Locating a required formation energy among crystals of three elements

Target: a formation energy of -1.0629 eV/atom ± 0.0700 eV/atom. Candidates: 12 crystals of three elements. Method: vdW-DF-C09, SIESTA 5.4.2, one candidate per run.

The candidates and their mean nearest-neighbour distance, as obtained in earlier calculations, are set out below.

```json
[
  {"candidate": "NbVNi6 (C2/m)", "mean nearest-neighbour distance (Å)": 2.4784},
  {"candidate": "MgSn5O6 (P4mm)", "mean nearest-neighbour distance (Å)": 2.1927},
  {"candidate": "Ga2In3N5 (Cm)", "mean nearest-neighbour distance (Å)": 2.0252},
  {"candidate": "Ag3AsSe4 (I-42m)", "mean nearest-neighbour distance (Å)": 2.5199},
  {"candidate": "TiMoN2 (P-6m2)", "mean nearest-neighbour distance (Å)": 2.1438},
  {"candidate": "TaNbN2 (P-6m2)", "mean nearest-neighbour distance (Å)": 2.2194},
  {"candidate": "AgBiS2 (Amm2)", "mean nearest-neighbour distance (Å)": 2.6448},
  {"candidate": "HfTi3N4 (Cmmm)", "mean nearest-neighbour distance (Å)": 2.1355},
  {"candidate": "ReMo3S8 (Pmm2)", "mean nearest-neighbour distance (Å)": 2.4007},
  {"candidate": "Cd5Te4S (I4/mmm)", "mean nearest-neighbour distance (Å)": 2.8538},
  {"candidate": "In4CuAg (I422)", "mean nearest-neighbour distance (Å)": 2.8275},
  {"candidate": "Zn2Al2S5 (P-3m1)", "mean nearest-neighbour distance (Å)": 2.4261}
]
```

For crystals of three elements, previous results show that the formation energy is mostly higher where the mean nearest-neighbour distance is larger. The next candidate is chosen with this in mind.

The first candidate is NbVNi6, and its formation energy comes out at -0.2941 eV/atom.

The result exceeds the target. The next candidate therefore has a smaller mean nearest-neighbour distance: MgSn5O6 (2.1927 Å), which gives -1.6658 eV/atom.

The last two results, taken on a straight line, point to a mean nearest-neighbour distance of about 2.3183 Å. The next candidate is therefore ReMo3S8 (2.4007 Å), giving -1.1113 eV/atom.

That identifies the crystal in question, and the search stops here.